## Searching crystals that contain silicon for a set Debye temperature

Of 12 crystals that contain silicon, we looked for one with a Debye temperature of 381.9 K to within 20.0 K, calculating the Debye temperature with r2SCAN in VASP for one candidate at a time. The known mean atomic mass of all candidates is given below.

| candidate | structure | mean atomic mass (u) |
|---|---|---|
| Si3As4 | P-43m | 55 |
| Si3GeC4 | P-43m | 26 |
| Si3Bi4 | P-43m | 131 |
| LaYSi2O7 | C2 | 36 |
| BaSiO3 | cubic perovskite | 43 |
| YAgSi | P-62m | 75 |
| TaSi | rock salt | 105 |
| TiSiO4 | F-43m | 23 |
| GeSiC2 | P-4m2 | 31 |
| Ga2CdSiAs4 | I-42m | 72 |
| SiGe | Pmma | 50 |
| Si2SnPbO8 | Cmmm | 43 |

Among crystals that contain silicon, earlier results had shown that the Debye temperature was mostly lower where the mean atomic mass was higher. We used this to pick candidates. The search began with GeSiC2, at 911.1 K. Too high: the next choice was TaSi, whose mean atomic mass was higher at 105 u. The result was 360.0 K. This was too low, so the next candidate had a lower mean atomic mass: YAgSi, at 75 u. It gave 376.4 K. It met the target of 381.9 K, so no further crystals were examined.